### Candidates among crystals of space group P-43m that contain phosphorus for a specified isotopically pure lattice thermal conductivity at 300 K

The aim is to find, among 8 crystals of space group P-43m that contain phosphorus, a crystal with an isotopically pure lattice thermal conductivity at 300 K of 33.72 W/(m K), to within 6.00 W/(m K). Each candidate is calculated in turn with PET-MAD-S 1.6 in UPET 0.3.1.

The table shows the mean atomic mass, which is known for all candidates.

```
candidate  mean atomic mass (u)
GaB3P4                       28
Ga4SbP3                      62
Ga4AsP3                      56
B4SbP3                       32
Ga4BiP3                      73
AlGa3P4                      45
Ga4As3P                      67
B4Sb3P                       55
```

Earlier results for crystals of space group P-43m that contain phosphorus show that those with a higher mean atomic mass mostly have a lower isotopically pure lattice thermal conductivity at 300 K. I use this to guide the choice.

Starting with Ga4BiP3, I obtain 15.46 W/(m K). Below the target, so the next candidate should have a lower mean atomic mass. Ga4SbP3, at 62 u, gives 36.15 W/(m K). That puts it within the tolerance of the target, so this is the crystal sought, found after two runs.